**Tuning the volume per atom of Ni3PtGe4 (Pm) by biaxial strain in the (100) plane**

At what biaxial strain in the (100) plane does Ni3PtGe4 (Pm) have a volume per atom of 13.916 Å³, within 0.010 Å³? Calculations with PBEsol in VASP 6.6.1 answer this. The data cover the settings 0, +0.75, +1.5 and +2.25 % and no others.

Starting at +0.75 % yields 14.025 Å³.

The value so far is too high. Since stretching a crystal usually gives it more volume, the next setting is 0 %, on the side this points to. It gives 13.920 Å³.

The search is complete after two runs, since the result lies within the tolerance.